Target: an elastic constant C11 of 162.6 GPa ± 6.0 GPa. Candidates: 11 crystals of space group R3. Method: SevenNet-0, SevenNet, one candidate per run.

For each candidate, the formation energy is already available from previous calculations, as follows.

```json
[
  {"candidate": "Fe4Si3Sn", "formation energy (eV/atom)": -0.3084},
  {"candidate": "ScAlBi2O6", "formation energy (eV/atom)": -2.2645},
  {"candidate": "Mg2SiSnO6", "formation energy (eV/atom)": -2.3828},
  {"candidate": "TaMnMoP3", "formation energy (eV/atom)": -0.6439},
  {"candidate": "Cd2Ge2N3Cl3", "formation energy (eV/atom)": -0.2121},
  {"candidate": "Cd2GeSnO6", "formation energy (eV/atom)": -1.4617},
  {"candidate": "ScGa3O6", "formation energy (eV/atom)": -2.2636},
  {"candidate": "ScAl2SbO6", "formation energy (eV/atom)": -2.6313},
  {"candidate": "LiSn2BiO6", "formation energy (eV/atom)": -1.5907},
  {"candidate": "Li2TaNbS6", "formation energy (eV/atom)": -0.9534},
  {"candidate": "LiTaNbAgO6", "formation energy (eV/atom)": -2.2500}
]
```

Within crystals of space group R3, the formation energy and the elastic constant C11 have so far tended to move in opposite directions, those with a higher formation energy mostly having a lower elastic constant C11. This informs the selection. Li2TaNbS6 is calculated first, giving an elastic constant C11 of 59.8 GPa. This is too low, so a crystal with a lower formation energy is taken next: LiTaNbAgO6, with -2.2500 eV/atom. It gives 162.9 GPa. The crystal sought has thus been found, and the search is complete.